We want to find the biaxial strain in the (0001) plane at which Ga3AlN4 (P3m1) has a density of 5.334 g/cm³, give or take 0.020 g/cm³. To get there we run PET-MAD-S 1.6 calculations in UPET. Keep in mind that runs are possible only at 0, +1, +2 and +3 %, and at no other setting.

The first run is at +2 %, and it gives 5.287 g/cm³.
The value so far is too low. We know that stretching a crystal usually lowers its density, so the next setting should be on the side this points to. That is +1 %, and it gives 5.365 g/cm³.
No setting hits the target here. The neighbours +1 % and +2 % bracket 5.334 g/cm³, yet both miss by more than the tolerance. The nearest result comes from +1 %, at 5.365 g/cm³, and a straight line between the two puts the crossing near +1.4 %.